Effect of biaxial strain in the (001) plane on the volume per atom of CoPd3Si3Ge (Pm)

Target: a volume per atom of 14.038 Å³ for CoPd3Si3Ge (Pm), within 0.020 Å³. Setting varied: biaxial strain in the (001) plane. Method: PBEsol in VASP. Values are available at -1, 0, +1 and +2 %. Other settings have no entries.

The search begins at +1 %, with a result of 14.172 Å³.

So far the result is too high. We know that stretching a crystal usually gives it more volume. This points to 0 %, which gives 14.041 Å³.

This matches the target of 14.038 Å³ within the tolerance. The search stops after two runs.